Density of states near the Fermi level of Cr2GaAuO4 (C2/m) as a function of biaxial strain in the (001) plane

For Cr2GaAuO4 (C2/m), the biaxial strain in the (001) plane is sought that gives a density of states near the Fermi level of 0.40 states/eV per atom to within 0.01 states/eV per atom. Each setting is evaluated with PBEsol in VASP. Because the runs were restricted to -2, -1, 0, +1 and +2 %, intermediate settings are not considered here.

The search begins at 0 %, where the result is 0.24 states/eV per atom. Too low a value after one run leaves the direction open, so +1 % is tried next and gives 0.31 states/eV per atom. A straight line through the last two runs reaches the target at about +2.3 %. The nearest available setting is +2 %, which gives 0.40 states/eV per atom. In total three runs were needed, as this result falls within the tolerance.